At which strain along [001] under uniaxial stress does the mean nearest-neighbour distance of Ni3Cu3Sn2 (Pm) come to 2.5422 Å, within 0.0003 Å? This was determined from PBEsol calculations in VASP. Within this study, runs can be made at -1.5, -0.75, 0, +0.75 and +1.5 % and at no other setting.

At 0 %, the initial calculation yields 2.5404 Å. At this stage the result was too low. It is known that stretching a crystal usually moves its atoms apart, so +1.5 % was chosen next, giving 2.5429 Å.

From a straight line through the two most recent points, the target lies at roughly +1.08 %. At +0.75 %, the closest setting available, we obtain 2.5421 Å. No further settings were tried, as this value falls within the tolerance. The search thus required three runs.